Among 11 crystals that contain oxygen, which one has a minimum direct gap equal to 3.93 eV, to within 0.10 eV? We answer this by calculating the minimum direct gap of candidates in turn, using PBE+D4 in CP2K. All geometries were taken from earlier relaxations with PBEsol. Each candidate's mean atomic mass is available in advance, and the values are set out below.

```
candidate	structure	mean atomic mass (u)
AlInO3	R32	38
ZnGaTlO4	R3m	58
Mg3Zn4CdO8	Pm	36
SiO2	Pna2_1	20
MgAlGaO4	Imma	26
Ca4P2O	I4/mmm	34
Ga2O3	C2/m	37
LaLuAl2O6	I-42m	46
AlGaO3	Cm	29
Cu2O	Pn-3m	48
Ba2CaB2O6	C2/m	39
```

We are guided by earlier results for crystals that contain oxygen: within this group, a higher mean atomic mass mostly goes with a smaller minimum direct gap.

The search opens with AlInO3, which gives 2.83 eV.

Since the value is too low, we choose Ca4P2O, with a lower mean atomic mass of 34 u, and obtain 1.49 eV.

Against expectation, Ca4P2O moves us away from the target, so the mean atomic mass alone cannot guide the choice. We go on. Since the value is too low, we choose SiO2, with a lower mean atomic mass of 20 u, and obtain 7.17 eV.

Drawing a straight line through the two most recent results, we expect the target near a mean atomic mass of 28 u. The closest remaining candidate is AlGaO3, at 29 u, which yields 3.30 eV.

A linear estimate from the last two results points to a mean atomic mass of roughly 28 u. Among those not yet tried, MgAlGaO4 lies nearest with 26 u, and we obtain 3.91 eV.

The answer is MgAlGaO4, which gives 3.91 eV. This took five runs.